A series of PBEsol calculations in GPAW 26.7.0 was undertaken to establish the biaxial strain in the (001) plane at which the density of B2AsN (P-4m2) lies within 0.01 g/cm³ of 4.83 g/cm³. It should be noted that results can be obtained only at 0, +0.5, +1 and +1.5 %.

The initial run was made at 0 % and produced 4.86 g/cm³.

Because stretching a crystal usually lowers its density, a value that is too high indicates which side of the range to pursue. The run at +0.5 % was chosen on that basis and yields 4.83 g/cm³.

This lies within the tolerance of the target, and the search is concluded after two runs.